The goal is a Young's modulus of 65 GPa for KF (rock salt), within 1 GPa. We vary the pressure and calculate with PBEsol in VASP 6.6.1. Calculations are available only at 0, 5, 10 and 15 GPa.

The first run, at 0 GPa, gives 47 GPa. The search began at an end of the available settings. That result falls short of the target. The next candidate is 5 GPa, on the only side left. It yields 57 GPa. The last two runs suggest, by a straight line, about 9.0 GPa. The closest setting we can use is 10 GPa. It yields 62 GPa. Drawing a straight line through the last two results points to about 13.0 GPa. At the nearest setting, 15 GPa, the result is 65 GPa. This is within the tolerance of the target, so the search stops.